Volume per atom of SiC (zinc blende) as a function of biaxial strain in the (111) plane

For SiC (zinc blende), the volume per atom is to be brought to 10.228 Å³, within 0.010 Å³, by choice of biaxial strain in the (111) plane. Each run is a calculation with WC in ABINIT 10.8.3. Runs can be carried out at -0.5, 0, +0.5 and +1 % and at no other setting.

The search begins at 0 %, where the value is 10.315 Å³.
With the value too high, the next setting is chosen on the side indicated by physics: stretching a crystal usually gives it more volume. This gives −0.5 %, with the result 10.223 Å³.
The result lies within the tolerance, and the search stops here, after two runs.
By interpolation between the runs, 10.228 Å³ lies at about −0.473 %.